We search 14 films with (010) faces for one with an ionisation energy of 5.9 eV, within 0.1 eV, computing candidates one by one with PBE in Quantum ESPRESSO 7.5.

From earlier calculations, the band gap of every candidate is already known:

```
candidate             crystal structure                     film  band gap (eV)
Al2GaAsP2(010)                     Imm2                    5.9 Å          0.372
TaTlS3(010)                        Pnma                    3.5 Å          1.259
TiO2(010)                          Pnma                    3.8 Å          3.590
Cs2CuAgO2(010)                     C2/m                   11.8 Å          0.959
Cd4Se3S(010)                         Cm                    8.7 Å          1.566
HfGeN2O(010)                         Cc                   12.5 Å          1.696
Cd3TeSeS(010)                        Cm                    8.8 Å          1.437
LuTaO4(010)                          Pc                   10.2 Å          4.707
Al5Ga5In5Sb6As9(010)                  –  10 Å, Sb at the surface          0.285
Zn3Te2S(010)                         Cm                   12.6 Å          1.434
Mg3Zn3Se5S(010)                      Cm                    6.2 Å          2.339
TlAgTe(010)                        Pnma                    9.9 Å          1.242
CuAgS(010)                         Cmcm                    3.4 Å          1.190
MgTi2O5(010)                       Cmcm                    9.8 Å          2.508
```

Among films with (010) faces, a larger band gap has mostly gone with a higher ionisation energy in earlier results, and the search uses this as a guide.

Starting from Al5Ga5In5Sb6As9(010), the calculated ionisation energy is 4.4 eV. Since the result falls short, the next pick has a larger band gap: Cd4Se3S(010) at 1.566 eV, yielding 5.9 eV. With this result, the crystal that was looked for is found after two runs.